Biaxial strain in the (010) plane at which BaTeSe (Fmmm) attains the wanted mean nearest-neighbour distance

The biaxial strain in the (010) plane at which the mean nearest-neighbour distance of BaTeSe (Fmmm) reaches 2.8827 Å within 0.0010 Å is sought. It is determined by PBEsol calculations with GPAW. Only -1, -0.5, 0, +0.5 and +1 % are supported as settings for new runs.

The first run, at 0 %, gives 2.8789 Å. It is known that stretching a crystal usually moves its atoms apart. With the current value too low, +1 % was therefore chosen next, and 2.8920 Å was obtained. From a straight line through the last two results, the target is expected at about +0.29 %. The run at +0.5 %, the nearest possible, gives 2.8854 Å. The search ends without a match. The results for 0 % and +0.5 %, which are adjacent settings, bracket 2.8827 Å, yet both fall outside the tolerance. +0.5 % comes closest, at 2.8854 Å. Linear interpolation places the target at roughly +0.29 %.